### Matching a target minimum direct gap within a set of crystals of space group R3m

Which of 11 crystals of space group R3m has a minimum direct gap of 2.4 eV, within 0.1 eV? The minimum direct gap is calculated with PBEsol in VASP 6.6.1 for one candidate at a time.

The mean atomic mass of each candidate is already known:

```
candidate    mean atomic mass (u)
SiGe9                          68
BaSrZr2O6                      50
AlN                            20
KYBr2Cl2                       60
Ti3GeO8                        29
SrHfO2                         75
Al5B2Sb2As5                    55
InAgS2                         72
Ga2CdO4                        45
Li2Ag2BrCl3                    52
MgZn4S5                        45
```

For crystals of space group R3m, earlier results indicate that minimum direct gaps mostly fall as mean atomic masses rise. Candidates are chosen accordingly.

The first candidate is InAgS2, with a minimum direct gap of 0.6 eV.

That is too low. Next comes a crystal with a lower mean atomic mass: Li2Ag2BrCl3, at 52 u. It gives 2.4 eV.

This crystal matches the target of 2.4 eV. The search ends after two runs.